**A search among crystals of space group P6_3mc for a prescribed maximum atomic spin moment**

We search 16 crystals of space group P6_3mc for one with a maximum atomic spin moment of 2.85 μB within 0.20 μB, calculating maximum atomic spin moment with PBE+U in VASP 6.6.1 for one candidate at a time.

Previously calculated volumes per atom for all candidates are as follows.

| candidate | volume per atom (Å³) |
|---|---|
| Mn3SnO8 | 11.5 |
| Fe6SiO8 | 15.2 |
| V3Mn2O8 | 11.7 |
| Mn2Cr3O8 | 10.9 |
| NbCr3Cu2O8 | 11.1 |
| Ni3Cu2SbO8 | 10.8 |
| Li2Ni3WO8 | 10.3 |
| RbMnSe2O6 | 17.4 |
| TaCr3Ag2O8 | 12.1 |
| Cs3Rb3CoO4 | 25.2 |
| Ni6GeO8 | 16.0 |
| Eu3Au8Sn4 | 23.7 |
| Gd8Mg3Co | 28.9 |
| MnTl6O4 | 28.5 |
| Gd3Cu8Pb4 | 19.6 |
| NiHg3O4 | 16.5 |

Among crystals of space group P6_3mc, previous calculations indicate that those with a larger volume per atom mostly have a larger maximum atomic spin moment, which is used to select the next candidate.

For Gd3Cu8Pb4, the first candidate, the calculated maximum atomic spin moment is 6.97 μB.

Since the result is too high, the next candidate has a smaller volume per atom. Li2Ni3WO8, with 10.3 Å³, gives 1.51 μB.

From a linear fit to the last two results, the target corresponds to a volume per atom near 12.6 Å³. TaCr3Ag2O8, at 12.1 Å³, is calculated next: 3.00 μB.

This is the crystal that was sought, and the search ends.